**Searching crystals that contain sodium for a target elastic constant C33**

We want to find, among 11 crystals that contain sodium, one with an elastic constant C33 of 275 GPa, give or take 10 GPa. Candidates are calculated one after another with PBE in SIESTA. From previous calculations, the mean nearest-neighbour distance of each candidate is as follows.

| candidate | mean nearest-neighbour distance (Å) |
|---|---|
| NaPbO2 (P4/mmm) | 2.3199 |
| NaLiS (P6_3/mmc) | 2.5991 |
| Na2Te (P6_3/mmc) | 3.1918 |
| Na2Sn2O3 (R-3m) | 2.3127 |
| Na2TaNbO6 (R3) | 2.0345 |
| NaZnP (P4/nmm) | 2.6728 |
| NaLiNb2O4 (P-3m1) | 2.1781 |
| NaLiBrCl (R3m) | 2.7405 |
| NaLiTa2O4 (P-3m1) | 2.1766 |
| Na2TaNbO6 (P4/mmm) | 2.1514 |
| Na4Mg2CS2 (P4/mmm) | 2.6100 |

In earlier work on crystals that contain sodium, the elastic constant C33 has generally been lower where the mean nearest-neighbour distance is larger, so we pick candidates with that in mind.

1. The first candidate is Na2TaNbO6 (P4/mmm), and its elastic constant C33 comes out as 435 GPa.
2. This is above the target, so we move to a crystal with a larger mean nearest-neighbour distance, namely NaLiS (2.5991 Å), which gives 30 GPa.
3. The last two results, taken on a straight line, reach the target at a mean nearest-neighbour distance of approximately 2.3283 Å. The candidate closest to this value is NaPbO2 (2.3199 Å), for which the result is 271 GPa.

That makes this the crystal we were after, and the search is complete.